**The strain along [110] under uniaxial stress at which LaTeCl (P4/nmm) reaches a given band gap**

To find the strain along [110] under uniaxial stress at which LaTeCl (P4/nmm) has a band gap of 0.57 eV (within 0.01 eV), calculations were run with AM05 using Quantum ESPRESSO. Before these calculations, all structures were relaxed with a different method, r2SCAN. The data set contains runs for -3.6, -2.4, -1.2 and 0 %, and for no other settings.

At -2.4 %, the first calculation gives 0.50 eV. Since the value is too low and the direction is not yet known, a second run is made at 0 %. The result is 0.57 eV. This is within the tolerance, and the search ends after two runs.